Which of 11 films that contain zirconium has an ionisation energy of 7.9 eV, within 0.1 eV? We calculate the ionisation energy one candidate at a time with r2SCAN in VASP 6.6.1. Earlier calculations provide the mean nearest-neighbour distance of each candidate, listed below.

| candidate | crystal structure | film | mean nearest-neighbour distance (Å) |
|---|---|---|---|
| ZrO2(100) | P4_2/mnm | 9.7 Å | 2.02 |
| ZrSnS4(110) | Imma | 10.3 Å | 2.45 |
| ZrHfTi2O8(100) | Imm2 | 10.1 Å | 1.92 |
| ZrSe2(100) | Pca2_1 | 13.3 Å | 2.60 |
| ZrS2(100) | Pca2_1 | 9.6 Å | 2.47 |
| ZrGeO4(101) | I4_1/a | 4.4 Å | 1.80 |
| BaZrS3(100) | Pnma | 10.6 Å | 2.61 |
| ZrTiPt2Si2(100) | Pmn2_1 | 3.8 Å | 2.53 |
| ZrHfS4(100) | I-4m2 | 5.1 Å | 2.41 |
| ZrSiGe2O8(010) | Cmmm | 9.6 Å | 1.82 |
| ZrSeS(110) | Imma | 5.3 Å | 2.47 |

For films that contain zirconium, earlier results show that the ionisation energy mostly falls as the mean nearest-neighbour distance rises, with a larger mean nearest-neighbour distance giving a lower ionisation energy. This steers the search.

Our first calculation, for BaZrS3(100), yields an ionisation energy of 6.0 eV. To bring the value up, we take ZrO2(100), a crystal with a smaller mean nearest-neighbour distance of 2.02 Å. The result is 7.9 eV. The result identifies this crystal as the one sought, which completes the search.